Using LAMMPS at the rigid-ion Morse level, we searched for the strain along [100] under uniaxial stress giving ZnSiO3 (Imm2) a volume per atom of 9.05 Å³, within 0.01 Å³. Calculations can only be run at the following settings: -1.2, 0, +1.2 and +2.4 %.

The run at 0 % comes out at 9.09 Å³. So far the result is too high, and stretching a crystal usually gives it more volume. That points to -1.2 %, which gives 9.05 Å³. That meets the tolerance, and the search finishes after two runs.